## Finding the thickness of a film with (11-20) faces at which MgZnSe2 (R3m) reaches a target ionisation energy

At what thickness of a film with (11-20) faces is the ionisation energy of MgZnSe2 (R3m) 6.643 eV, to within 0.010 eV? We find out with HSE06@PBE calculations in GPAW 26.7.0. All structures were relaxed with PBE before these calculations. Runs are possible only at 4.1, 8.3, 12.4 and 16.6 Å.

A run at 12.4 Å opens the search with 6.590 eV. The value lies below the target, and a single point gives no direction. We therefore try 4.1 Å and get 6.810 eV. With the target between the values at 4.1 Å and 12.4 Å, the next setting is 8.3 Å, between the two. It yields 6.639 eV. With this result inside the tolerance, the search ends. It takes three runs in all.

Here are the runs, listed in the order in which they were carried out.

| thickness (Å) | ionisation energy (eV) |
|---|---|
| 12.4 | 6.590 |
| 4.1 | 6.810 |
| 8.3 | 6.639 |